Volume per atom of BaCu4As2 (R-3m) as a function of biaxial strain in the (0001) plane

For BaCu4As2 (R-3m), the biaxial strain in the (0001) plane is sought that gives a volume per atom of 17.68 Å³ to within 0.04 Å³. Each setting is evaluated with PBEsol in VASP 6.6.1. Calculations are available only at -1.6, -0.8, 0, +0.8 and +1.6 %, so the question can be answered only for these settings.

At 0 %, the initial calculation yields 17.38 Å³.

It is known that stretching a crystal usually gives it more volume. With the current value too low, the search therefore continues at +1.6 %, where the result is 17.76 Å³.

Between 0 % and +1.6 % the value passes the target, so the calculation continues at +0.8 %, giving 17.57 Å³.

The target 17.68 Å³ falls between the results for +0.8 % and +1.6 %, which are adjacent settings. Both miss the tolerance. Closest: +1.6 %, at 17.76 Å³. A straight line between the two results crosses the target near +1.26 %.

In order of execution, the runs are summarized in the table below.

```
strain (%)  volume per atom (Å³)
0                          17.38
1.6                        17.76
0.8                        17.57
```